## The pressure required for a given lattice parameter a of Li2Be2TeC (P4mm)

The aim is to establish the pressure for which the lattice parameter a of Li2Be2TeC (P4mm) lies within 0.007 Å of 3.254 Å. To this end, runs at several settings were made with PW91 in GPAW. Only the settings 0, 5, 10, 15 and 20 GPa are accessible to calculation.

A first calculation at 0 GPa yields 3.386 Å. At this stage the result is too high. It is known that pressure usually shortens the lattice parameters, and the search therefore moves to 10 GPa, where the value is 3.308 Å.

A straight line through the last two runs reaches the target at about 16.9 GPa. The nearest available setting is 15 GPa, which gives 3.273 Å. A linear estimate from the last two results places the target near 17.7 GPa. The run is therefore made at 20 GPa, the closest setting available, and yields 3.238 Å. For the neighbouring settings 15 GPa and 20 GPa, the results lie on either side of the target of 3.254 Å. Neither is close enough to it. A linear estimate puts the target at about 17.7 GPa, and the closest of the available settings is 20 GPa, which gives 3.238 Å.